**Finding the share of Mg replaced by Zn that gives MgTe (zinc blende) a target band gap**

At which share of Mg replaced by Zn does the band gap of MgTe (zinc blende) reach 1.22 eV, within 0.06 eV? We answer this with PBE calculations in VASP. Only 0, 25, 50, 75 and 100 % can be chosen as settings for a run.

The first run, at 100 %, gives 1.07 eV. With the first run at one end of the range giving too low a value, the search can only continue toward the other end. The next step is 50 %, which yields 1.48 eV. From the last two runs, a straight line suggests 82 %. We take the nearest available setting, 75 %, and obtain 1.24 eV. Since this lies within the tolerance, we stop here.